Searching crystals of four elements for a target maximum zone-centre phonon frequency without LO shift

Which of 12 crystals of four elements has a maximum zone-centre phonon frequency without LO shift of 140.51 cm⁻¹, within 20.00 cm⁻¹? You calculate the maximum zone-centre phonon frequency without LO shift for one candidate at a time with PBE in VASP 6.6.1. The following table shows, for each candidate, the mean nearest-neighbour distance that earlier calculations report.

```
candidate   structure  mean nearest-neighbour distance (Å)
Cd2HgTe2S        P3m1                                 2.72
AlGaCu2S4         I-4                                 2.30
TiSnPb2O6         R3m                                 2.09
Y2Sc2InN5      I4/mmm                                 2.28
GaIn2SbAs2      P-3m1                                 2.83
Mg4Al6SO12      I-43m                                 1.84
YSc2AlN4           Cm                                 2.15
MgCdGe2O4          Pm                                 1.94
Al2GaAsN2        P3m1                                 2.03
AlGa2AsP2        Imm2                                 2.41
HfTi2CN2       I4/mmm                                 2.13
ScAl2InN4         I-4                                 1.97
```

The choice follows a trend from earlier results for crystals of four elements. Where the mean nearest-neighbour distance is larger, the maximum zone-centre phonon frequency without LO shift is mostly lower.

1. The first candidate is AlGa2AsP2, and its maximum zone-centre phonon frequency without LO shift comes out as 411.14 cm⁻¹.
2. To bring the value down, you take GaIn2SbAs2, with a larger mean nearest-neighbour distance (2.83 Å), and obtain 134.06 cm⁻¹.

The value is close enough to 140.51 cm⁻¹, so this crystal is the answer.